Task: among 14 sulfur-doped crystals, find one with a substitution energy of 3.9 eV, within 0.2 eV. Each candidate is calculated in turn with MACE-MPA-0 in MACE 0.3.16. We already have the distance to the site's neighbours of each candidate from earlier calculations. They are listed below.

```
candidate,crystal structure,defect,mean distance to neighbours (Å)
Sc3AlN4,Pm-3m,"S-doped, cell of 32 atoms",2.3838
In7Sb2As5,C2/m,"S-doped, cell of 28 atoms",2.8727
Sc2GaN3,Immm,"S-doped, cell of 30 atoms",2.4419
Zr2Hf2CN3,R3m,"S-doped, cell of 32 atoms",2.4554
Si3Ge3N8,R-3m,"S-doped, cell of 28 atoms",2.1787
Hf6CN5,P-3m1,"S-doped, cell of 36 atoms",2.4702
RbSn2AsBr2,P-6m2,"S-doped, cell of 24 atoms",3.2257
TaC,WC type,"S-doped, cell of 36 atoms",2.4049
B2PN,Cm,"S-doped, cell of 24 atoms",1.9159
Ga2PN,R3m,"S-doped, cell of 28 atoms",2.4928
GaIn3As4,Amm2,"S-doped, cell of 32 atoms",2.6749
AlGa3O6,Cm,"S-doped, cell of 30 atoms",2.1765
Al4Ga4As5P3,Pm,"S-doped, cell of 32 atoms",2.4962
SiO2,P1,"S-doped, cell of 60 atoms",2.1173
```

We choose by distance to the site's neighbours. For sulfur-doped crystals, a larger distance to the site's neighbours has mostly gone with a lower substitution energy.

The first candidate is S-doped AlGa3O6. Its substitution energy comes out as 4.2 eV. The value is too high. A larger distance to the site's neighbours should help, so we try S-doped Si3Ge3N8 (2.1787 Å). It gives 4.0 eV. S-doped Si3Ge3N8 gives 4.0 eV, within the tolerance. Done after two runs.